At which biaxial strain in the (010) plane does the volume per atom of TaCu (C2/m) come to 15.424 Å³, within 0.020 Å³? We answer this with PBE calculations in GPAW 26.7.0. Runs are available at -1, 0, +1 and +2 % and at no other setting.

The search begins at 0 %, which gives 15.545 Å³. The value so far is too high. Since stretching a crystal usually gives it more volume, the search moves to -1 %, which gives 15.422 Å³.

With this the search reaches 15.424 Å³ within the tolerance and stops. From an interpolation between the runs, we estimate that -0.98 % gives exactly 15.424 Å³.